The question is which biaxial strain in the (100) plane gives Sr3Ni2O5 (Immm) an in-plane stress of -6.619 GPa, to within 0.600 GPa, and it is answered by PBE calculations in VASP. Here the available settings are -2.4, -1.2, +1.2 and +2.4 %, and results exist for no others.

The search opens with a run at +2.4 %, which gives 5.516 GPa. The result up to now is too high. It is known that more stretching needs more tensile stress, so the setting should be changed in that sense, and we therefore try -1.2 %, obtaining -3.337 GPa.

On a straight line through the last two points, the target lies at about -2.5 %. The closest setting we can use is -2.4 %, and there the result is -6.941 GPa. That is close enough to the target, and the search is complete after three runs.